On finding a specified maximum zone-centre phonon frequency without LO shift among crystals of space group Amm2

This section searches 12 crystals of space group Amm2 for a maximum zone-centre phonon frequency without LO shift of 891.42 cm⁻¹ within 30.00 cm⁻¹, calculating one candidate at a time with PET-OMat-S in UPET 0.3.1.

The following table lists the candidates together with the mean atomic mass of each, already known.

\begin{tabular}{lr}
\hline
candidate & mean atomic mass (u) \\
\hline
NbVTe5 & 111.69 \\
Co5AuSn2 & 91.13 \\
Ta2SN & 101.99 \\
SrZrSi2 & 58.75 \\
WSnO5 & 54.65 \\
Hf2Co4Si3Ge & 74.96 \\
TiCrMo2B4 & 41.88 \\
Au4SiPbAs2P2 & 123.50 \\
MnWC2 & 65.70 \\
TiNbAl3NiRu4 & 68.47 \\
In2NiCu2Ag3 & 92.38 \\
HfTi3N2 & 58.35 \\
\hline
\end{tabular}

Among crystals of space group Amm2, a higher mean atomic mass has mostly gone with a lower maximum zone-centre phonon frequency without LO shift in earlier results, and the choice is made accordingly. SrZrSi2 is calculated first and gives 371.37 cm⁻¹. Too low a result calls for a lower mean atomic mass. The candidate WSnO5, at 54.65 u, gives 862.93 cm⁻¹. This crystal is therefore the one sought, and the search ends.